Which of 9 crystals that contain tungsten has a density of states near the Fermi level of 0.58 states/eV per atom, within 0.02 states/eV per atom, is examined here with rev-vdW-DF2 in CP2K, the density of states near the Fermi level being calculated for one candidate at a time. The calculations were carried out on structures that had already been relaxed with PBEsol.

The table below lists the known mean atomic mass of each candidate.

| candidate | mean atomic mass (u) |
|---|---|
| WSiGe (I4mm) | 95 |
| WMo2 (Fmmm) | 125 |
| WSi2 (I4/mmm) | 80 |
| Hf2W2N5 (C2/m) | 88 |
| W2MoSi4Ge2 (Cm) | 80 |
| Nb3Al2W3 (R32) | 111 |
| ZrWC (P3m1) | 96 |
| TiWC (P3m1) | 81 |
| WMo3C4 (Imm2) | 65 |

Earlier results for crystals that contain tungsten show that those with a higher mean atomic mass mostly have a higher density of states near the Fermi level. This trend was used to guide the choice of candidates. The first crystal examined is WMo3C4, and its density of states near the Fermi level is 0.19 states/eV per atom. To raise the result, a crystal with a higher mean atomic mass is selected: WSiGe (95 u). Its calculation yields 0.17 states/eV per atom. The rule of thumb is not borne out by WSiGe, whose result lies further from the target. Factors other than the mean atomic mass are evidently involved, and further candidates are calculated. To raise the result, a crystal with a higher mean atomic mass is selected: WMo2 (125 u). Its calculation yields 0.59 states/eV per atom. This crystal meets the target within the tolerance and is thus the one being looked for.